This search concerns ZrNbN2 (P4/mmm). We want its density to come to 7.68 g/cm³, within 0.02 g/cm³, by choosing the biaxial strain in the (001) plane. Each setting is calculated with PW91 in Quantum ESPRESSO. Settings in between cannot be run. The allowed settings are 0, +1.2, +2.4 and +3.6 %.

The first run is at +1.2 %. It gives 7.55 g/cm³.

Our value is too low. It is known that stretching a crystal usually lowers its density. This points to 0 % as the next setting. With 0 %, the value is 7.69 g/cm³. This value is close enough to the target. No further runs are needed.